The aim of this search is to find the strain along [010] under uniaxial stress at which the density of IrWO4 (Cmmm) reaches 10.864 g/cm³, within 0.007 g/cm³. The question is answered with PW91 calculations in SIESTA. It should be kept in mind that the runs are restricted to the settings -2.4, -1.6, -0.8 and 0 %.

The first calculation, at −1.6 %, gives 10.912 g/cm³. So far the value is too high. Since stretching a crystal usually lowers its density, the next setting should lie on the side that corrects this, and 0 % was chosen. It gave 10.813 g/cm³. The last two runs define a straight line that crosses the target at about −0.82 %. Of the available settings, −0.8 % is closest, and it yields 10.861 g/cm³. This is close enough to the target to end the search, which took three runs in total.